Among 10 crystals that contain zirconium, one with a band gap of 3.73 eV, within 0.10 eV, was sought. Candidates were calculated one after another with PBE, using the unnamed code.

Earlier calculations had given the mean nearest-neighbour distance for each candidate, listed in the table below.

| candidate | mean nearest-neighbour distance (Å) |
|---|---|
| KYZr2O6 (Amm2) | 2.150 |
| Zr2HfTiN4 (Cm) | 2.225 |
| ZrHfO4 (P2_1) | 2.091 |
| Zr3Te2S (R32) | 2.816 |
| Mg2ZrSiO6 (R3) | 1.895 |
| ZrC (rock salt) | 2.354 |
| ZrHfSi2S2 (Imma) | 2.605 |
| Zr2Si3C5 (P3m1) | 1.971 |
| ZrZn2 (cubic Laves) | 2.765 |
| ZrZnCu2S4 (I-4) | 2.345 |

For crystals that contain zirconium, earlier results indicated that the band gap was mostly smaller where the mean nearest-neighbour distance was larger. This rule guided the search.

For the first candidate, Zr3Te2S, the result was 0.00 eV. To raise the value, KYZr2O6 was calculated next, its mean nearest-neighbour distance being 2.150 Å and thus smaller. The result was 3.71 eV. This crystal matched the target of 3.73 eV, and the search was ended after two runs.